Goal: find the biaxial strain in the (100) plane at which the density of Sb2O5 (P2_1/c) reaches 6.765 g/cm³, within 0.010 g/cm³. Calculations with PBEsol in the unnamed code are used to answer this. Only -1.6, -0.8, 0, +0.8 and +1.6 % are available as settings for the runs.

Starting point 0 % yields 6.646 g/cm³. Because stretching a crystal usually lowers its density, a value that is too low means stepping toward -0.8 %. Result: 6.707 g/cm³. From the last two runs, a linear estimate gives roughly -1.56 %. The closest setting that can be run is -1.6 %, and it yields 6.767 g/cm³. This meets the tolerance. Search finished.